# Memo: which of the crystals of three elements meets the wanted heat capacity at 300 K

Goal: among 10 crystals of three elements, find one with a heat capacity at 300 K of 22.6 J/(K·mol of atoms) within 0.4 J/(K·mol of atoms). The heat capacity at 300 K is computed with PET-OMAD-S in UPET 0.3.1 for one candidate after another. I collected the mean nearest-neighbour distance of the candidates from earlier calculations in the following table.

| candidate | mean nearest-neighbour distance (Å) |
|---|---|
| ZnPdF6 (R-3) | 1.94 |
| Al4Ni3Os (Im-3m) | 2.51 |
| RbKCl2 (P4/mmm) | 3.20 |
| Hf3AlB8 (P6/mmm) | 2.01 |
| LiNO3 (R-3c) | 1.43 |
| NaAgCl2 (P4/mmm) | 2.74 |
| HfAlPd2 (Heusler) | 2.75 |
| NbCu3S4 (P-43m) | 2.32 |
| In4AsN3 (P-43m) | 2.25 |
| LiMgP (half-Heusler) | 2.58 |

My choice follows a trend from earlier results for crystals of three elements: a larger mean nearest-neighbour distance mostly means a higher heat capacity at 300 K. I began with In4AsN3. Its heat capacity at 300 K comes out as 21.3 J/(K·mol of atoms). Below the target, so next comes Al4Ni3Os, whose mean nearest-neighbour distance is larger at 2.51 Å. It gives 22.6 J/(K·mol of atoms). That is within tolerance of the target, so this is the crystal the search was for.